# Tuning the minimum direct gap of SrGeO3 (cubic perovskite) by adjusting the biaxial strain in the (111) plane

The target is a minimum direct gap of 1.30 eV for SrGeO3 (cubic perovskite), to within 0.03 eV. Runs with PBEsol in ABINIT at different values of the biaxial strain in the (111) plane are used to locate it. We were able to run the calculations at -3.6, -2.4, -1.2 and 0 %, and at no other settings.

The first run, at 0 %, gives 1.02 eV. With the first run at the extreme setting and its value too low, there is no room to move outward. The search proceeds with -2.4 % and obtains 1.36 eV.

The values at -2.4 % and 0 % lie on opposite sides of the target, so -1.2 % is chosen next. The result is 1.20 eV. Since the settings -2.4 % and -1.2 % are neighbours and their results bracket the target of 1.30 eV without either falling within the tolerance, no available setting satisfies the requirement. The closest is -2.4 %, which gives 1.36 eV. A straight-line estimate puts the target at about -1.9 %.